**Choice of biaxial strain in the (100) plane for a target minimum direct gap in Cs2SnICl5 (I4mm)**

At what biaxial strain in the (100) plane does Cs2SnICl5 (I4mm) have a minimum direct gap of 1.53 eV, to within 0.01 eV? I find out with calculations in CP2K 2026.2, using PBE. The available settings are limited to -1.5, 0, +1.5 and +3 %. No other settings can be run.

The run at 0 % comes first and gives 1.59 eV. That is too high, and one run does not show which way to go, so I make a second run at +3 %. It gives 1.69 eV.

From the last two runs, a straight line points to about −1.8 %. At −1.5 %, the nearest available setting, the result is 1.53 eV. This meets the target of 1.53 eV within the tolerance, so no further run is needed.